# Locating a crystal of specified Debye temperature among crystals that contain cadmium

The 14 crystals that contain cadmium considered here are calculated one at a time with r2SCAN in VASP 6.6.1, until one gives a Debye temperature of 242.12 K within 4.00 K. The mean nearest-neighbour distance of each candidate is known from earlier calculations and is listed below.

\begin{tabular}{lrr}
\hline
candidate & structure & mean nearest-neighbour distance (Å) \\
\hline
CaCd2Sb2 & P-3m1 & 2.9607 \\
Cd2SeS & I-42d & 2.5779 \\
Cd3BN3 & P4/mmm & 1.8954 \\
CdGeAs2 & I-42d & 2.4977 \\
CdSnAs2 & R-3m & 2.8278 \\
AlCdSbSe & R3m & 2.5549 \\
CsCdBr3 & cubic perovskite & 3.0025 \\
HgCdTe2 & P4/mmm & 3.0353 \\
RbCdBr3 & cubic perovskite & 2.9826 \\
SrCd2Bi2 & P-3m1 & 3.0700 \\
CsCdCl3 & cubic perovskite & 2.8476 \\
CdPd & WC type & 2.8135 \\
CdSnAs2 & I-42d & 2.6344 \\
Cd2TeS & Pmn2\_1 & 2.6201 \\
\hline
\end{tabular}

Within crystals that contain cadmium, earlier work shows that a lower Debye temperature is mostly found together with a larger mean nearest-neighbour distance, and candidates are chosen accordingly.

For CaCd2Sb2, the first candidate, the Debye temperature comes out at 209.94 K. The value lies below the target, so CdPd, whose mean nearest-neighbour distance of 2.8135 Å is smaller, is calculated next, giving 227.15 K. The straight line through the two most recent results meets the target at a mean nearest-neighbour distance of about 2.6855 Å. Nearest of the rest is CdSnAs2 (I-42d), at 2.6344 Å, with a result of 234.31 K. From the last two results, a linear estimate suggests a mean nearest-neighbour distance of about 2.4390 Å. The remaining candidate nearest to this is CdGeAs2 (2.4977 Å), giving 267.90 K. Linear estimation from the last two results points to a mean nearest-neighbour distance near 2.6026 Å. Cd2TeS, whose mean nearest-neighbour distance is 2.6201 Å, is the closest left, and it gives 184.63 K. A linear estimate from the last two results places the target near a mean nearest-neighbour distance of 2.5356 Å. The closest remaining candidate is AlCdSbSe, at 2.5549 Å, which yields 239.97 K. The result falls within the tolerance of the target, so this is the crystal being sought.